We're looking through 12 crystals that contain antimony for a volume per atom of 22.31 Å³, with a tolerance of 0.40 Å³. The volume per atom of each candidate is calculated with PET-OMAD-S in UPET as we go. For every candidate, we already know the mean atomic mass, listed here:

```
candidate,structure,mean atomic mass (u)
BiSbTe2Se,Imm2,133
InGeSbTe4,I-4m2,117
GaIn3Sb4,Cm,113
Al2Ga2SbP3,P3m1,51
Al3Sb2As,P3m1,67
Ga2In4Sb5As,P3m1,107
Cs2CuSbF6,P4/mmm,57
Al4SbAs3,Cm,57
AlGaIn2Sb4,Pmm2,102
Al2Ga3InSb6,P31m,92
Al3Ga2Sb4As,Imm2,78
GaInSbP,P3m1,84
```

Earlier results for crystals that contain antimony show that those with a higher mean atomic mass mostly have a larger volume per atom, so we use that to choose.

The first candidate is Al4SbAs3, and it gives 24.35 Å³. That is too high, so a crystal with a lower mean atomic mass comes next: Al2Ga2SbP3, with a mean atomic mass of 51 u. It gives 22.19 Å³. This is the crystal that meets 22.31 Å³, and we stop.